## Searching crystals of space group I4/mcm for a desired effective hole mass

The question here is which of 12 crystals of space group I4/mcm has an effective hole mass of 1.52 mₑ to within 0.07 mₑ. We calculate the effective hole mass candidate by candidate with r2SCAN, using VASP.

For reference, the table below lists the band gap of each candidate, taken from earlier calculations.

| candidate | band gap (eV) |
|---|---|
| KInTe2 | 1.358 |
| AlBiO3 | 2.040 |
| AlGaTe2 | 0.579 |
| KGe2Br5 | 2.310 |
| HgPbSe2 | 0.383 |
| Tl3SeO4F | 3.334 |
| AlGaS2 | 0.362 |
| GaBiO3 | 1.761 |
| K4PbTe3 | 1.383 |
| Cs3CoBr5 | 2.024 |
| LiInSe2 | 1.803 |
| AlGaSe2 | 0.320 |

In earlier results for crystals of space group I4/mcm, candidates with a larger band gap mostly also had a larger effective hole mass, so we let the band gap steer the search.

Calculating HgPbSe2 first, we find an effective hole mass of 0.40 mₑ.

To bring the result up, we pick a crystal with a larger band gap, namely K4PbTe3 (1.383 eV), and obtain 0.24 mₑ.

The rule of thumb fails for K4PbTe3, whose result moved away from the target. The band gap is clearly not all that counts, but we keep going. To bring the result up, we pick a crystal with a larger band gap, namely AlBiO3 (2.040 eV), and obtain 1.56 mₑ.

The result falls within the tolerance, so this is the crystal the search was after.